The question is which of 10 crystals that contain gallium reaches a formation energy of -0.76 eV/atom, to within 0.03 eV/atom. Each candidate is calculated separately with SevenNet-l3i5+D3(BJ), using SevenNet 0.13.0.

Earlier calculations give the volume per atom of each candidate, as listed below.

```json
[
  {"candidate": "Ga7InSe8 (Cm)", "volume per atom (Å³)": 25.13},
  {"candidate": "Al5GaIn2Sb4As4 (P1)", "volume per atom (Å³)": 27.49},
  {"candidate": "YGa2InO6 (P-3m1)", "volume per atom (Å³)": 12.18},
  {"candidate": "Ga3SeS2 (C2/m)", "volume per atom (Å³)": 22.58},
  {"candidate": "Y3AlGa2In2N8 (C222)", "volume per atom (Å³)": 12.33},
  {"candidate": "Ga2InN3 (P3m1)", "volume per atom (Å³)": 12.92},
  {"candidate": "AlGa10InAs2P10 (P1)", "volume per atom (Å³)": 21.29},
  {"candidate": "AlGa2N3 (Cmc2_1)", "volume per atom (Å³)": 11.12},
  {"candidate": "AgGaS2 (I-42d)", "volume per atom (Å³)": 21.32},
  {"candidate": "Al2GaP3 (Imm2)", "volume per atom (Å³)": 20.18}
]
```

For crystals that contain gallium, earlier results give a useful rule: when the volume per atom is larger, the formation energy is mostly higher too. The choice below follows this rule.

Starting with AgGaS2, we obtain -0.58 eV/atom.

This is too high, so the next candidate should have a smaller volume per atom. We take Al2GaP3, whose volume per atom is 20.18 Å³. It gives -0.53 eV/atom.

The result for Al2GaP3 moved away from the target, against the rule of thumb. So the volume per atom does not decide everything. The search continues. To lower the result, we choose a smaller volume per atom. The candidate Ga2InN3 (12.92 Å³) gives -0.35 eV/atom.

Against the expected tendency, Ga2InN3 moved the result away from the target. The volume per atom alone does not determine the outcome. The search goes on. To lower the result, we choose a smaller volume per atom. The candidate YGa2InO6 (12.18 Å³) gives -2.28 eV/atom.

This is too low, so the next candidate should have a larger volume per atom. We take Y3AlGa2In2N8, whose volume per atom is 12.33 Å³. It gives -0.76 eV/atom.

This result is within the tolerance, so this is the crystal being sought.